For SiO2 (rutile), the aim is a density of 4.44 g/cm³ within 0.01 g/cm³, reached by varying the biaxial strain in the (001) plane. The runs use PBEsol in Quantum ESPRESSO 7.5. Calculations are available only at the settings -3, -2, -1 and 0 %.

Starting at 0 %, the calculation returns 4.26 g/cm³. It is known that stretching a crystal usually lowers its density. As the result so far is too low, the search moves to −1 %, where the value is 4.32 g/cm³.

By a linear estimate through the last two points, the target lies at about −3.0 %. The next run therefore uses −3 % and gives 4.45 g/cm³. This value lies within the tolerance of the target, so the search stops here.